Which of 9 crystals of three elements has a volume per atom of 12.426 Å³, within 0.600 Å³? The volume per atom is calculated with PBEsol in VASP 6.6.1, one candidate at a time. The mean atomic mass of each candidate is already known:

| candidate | structure | mean atomic mass (u) |
|---|---|---|
| Ba2Se3S | P1 | 90.6 |
| ZrTiN2 | P-3m1 | 41.8 |
| Na3AsSe4 | I-43m | 57.5 |
| Mo3P2C | R32 | 60.3 |
| Mn7Fe3Co2 | P-4m2 | 55.8 |
| Mn2Co3Ni3 | P-4m2 | 57.8 |
| NbGaO4 | C2/m | 37.8 |
| Ge3SnSe4 | Pm-3m | 81.6 |
| ScAl3N4 | Amm2 | 22.7 |

Earlier results for crystals of three elements show that those with a higher mean atomic mass mostly have a larger volume per atom. This guides the choice. The first result, for Ba2Se3S, is 31.057 Å³. This is more than the target, which points toward a lower mean atomic mass. NbGaO4, with 37.8 u, gives 12.450 Å³. Being close enough to 12.426 Å³, this crystal ends the search.